### Finding the thickness of a hydrogen-capped film with (100) faces that gives Si3Sn (P2/m) a target minimum direct gap

For Si3Sn (P2/m), we search for the thickness of a hydrogen-capped film with (100) faces that gives a minimum direct gap of 1.49 eV within 0.05 eV, using SCAN in VASP 6.6.1. We take the crystal structures from relaxations carried out with r2SCAN. For this question, the data set offers runs at 5.7, 11.4, 17.1 and 22.8 Å and nowhere else.

At 17.1 Å, the first calculation yields 0.64 eV.

Since the value is too low and one run gives no direction, the next run goes to 5.7 Å. It returns 1.52 eV. This lies within the tolerance, so the search stops.